Finding the biaxial strain in the (111) plane that gives Au (fcc) a chosen strain normal to the plane

The strain normal to the plane of Au (fcc) is to be brought to -1.06 %, within 0.20 %, by varying the biaxial strain in the (111) plane. Each run is an LDA calculation in SIESTA. Runs are possible only at the following settings: -1.5, -0.75, +0.75 and +1.5 %.

At -1.5 % the first run gives 1.84 %. So far the value is too high, and a crystal that is stretched in a plane usually gets thinner across it. Hence the next run uses -0.75 %. Result: 0.99 %.

By a straight line through the last two points, the target lies at about +1.06 %. +0.75 % is nearest and gives -1.04 %. That is within the tolerance. The search stops here, after three runs.